Here we search for the thickness of a film with (100) faces that gives LiAgF2 (Pmn2_1) a minimum direct gap of 2.56 eV, within 0.03 eV, using rSCAN in GPAW. The crystal structures were relaxed beforehand with another method, PBE. The choice is limited to 4.7, 6.3, 7.8 and 9.4 Å, the only settings at which runs can be made.

The search begins at 7.8 Å, which gives 2.10 eV.

The value is too low. With only one run we cannot yet tell which direction raises it, so a second run follows at 6.3 Å: 2.30 eV.

We need to go further in the same direction. At 4.7 Å, the result is 2.57 eV.

This meets the target within the tolerance, and the search ends.